We're looking among 13 crystals that contain silicon for one with a mean nearest-neighbour distance of 2.421 Å, to within 0.030 Å. We work through them one by one, using PET-OMAD-S in UPET. What we do know up front is the mean atomic mass of every candidate:

```
candidate           mean atomic mass (u)
Si5C (C2/m)                         25.4
ScNbSi2 (Pmn2_1)                    48.5
Si3PbC4 (P-43m)                     42.4
Si3Sn3N8 (R3)                       39.5
TaMoSi (P-62m)                     101.7
MgSiSe3 (R3c)                       57.9
TaVSi4 (P2)                         57.4
Si5Ge (Imm2)                        35.5
Ni3Si (Cu3Au type)                  51.0
Hf3SiO8 (C2/m)                      57.6
NiPtIr2Si4 (Pm)                     93.8
ZrTaNbSi6 (P2)                      59.3
Si5GeN8 (R-3m)                      23.2
```

Earlier results for crystals that contain silicon show that those with a higher mean atomic mass mostly have a larger mean nearest-neighbour distance. We can use that to guide the choice. Starting with Si5C, the result is 2.108 Å. Since the result is below the target, we pick Ni3Si with its higher mean atomic mass of 51.0 u. That gives 2.448 Å. So this is the crystal we were looking for.